**A search over crystals of four elements for a target band gap**

Among 10 crystals of four elements, which one has a band gap close to 2.348 eV? We accept anything within 0.100 eV. Each run is an rSCAN calculation in VASP. The atoms were not relaxed in these runs. That step had been done before, with r2SCAN. Before any run, we have the mean atomic mass of each candidate. It is listed below.

\begin{tabular}{lrr}
\hline
candidate & structure & mean atomic mass (u) \\
\hline
YSc4InN6 & Cm & 39.0 \\
Ga4In2Sb3N3 & Cm & 76.3 \\
ZrHfTi2Si4 & Pmmm & 59.7 \\
V3Ag2TeS6 & P-62m & 57.4 \\
Sc4ZnCdO8 & F-43m & 34.7 \\
Al2GaSb2As & Imm2 & 73.7 \\
Li6VBr4Cl4 & I4/mmm & 36.9 \\
ZrHf2W3N6 & P3 & 90.3 \\
Al4GaInN6 & Cm & 31.4 \\
Sr3Zr3In2C2 & P-4m2 & 79.0 \\
\hline
\end{tabular}

Here is a rule of thumb for crystals of four elements. When the mean atomic mass is higher, the band gap is mostly smaller. Earlier results support this, and we use it to choose.

We calculate YSc4InN6 first and get 0.825 eV.

The result is too low, so the next mean atomic mass should be lower. Al4GaInN6 has 31.4 u. It gives 2.813 eV.

Use the last two results for a linear estimate. It gives a mean atomic mass near 33.2 u. The best match left is Sc4ZnCdO8, at 34.7 u, which gives 3.618 eV.

That is a step back. Sc4ZnCdO8 moved away from the target, against the trend. So the mean atomic mass alone does not decide it. With the result above the target, we turned to Li6VBr4Cl4, whose mean atomic mass of 36.9 u is higher. It yielded 2.386 eV.

That result falls inside the tolerance. The search ends here with this crystal, after four runs.